Finding the biaxial strain in the (001) plane that gives Sb2As2Te5Se (Pm) the required in-plane stress

The question is at which biaxial strain in the (001) plane the in-plane stress of Sb2As2Te5Se (Pm) reaches 0.20 GPa, within 0.04 GPa. We answer it with SevenNet-0+D3(BJ) calculations in SevenNet. Keep in mind that the calculations are available at -1, -0.5, +0.5 and +1 % and at no other settings.

A first calculation at -0.5 % returns -0.23 GPa. At this point the result is too low. It is known that more stretching needs more tensile stress. Following that, the next run uses +0.5 %, and the value there is 0.23 GPa.

That result is close enough to the target, and the search ends. By interpolation between the runs, the value would hit 0.20 GPa exactly at roughly +0.435 %.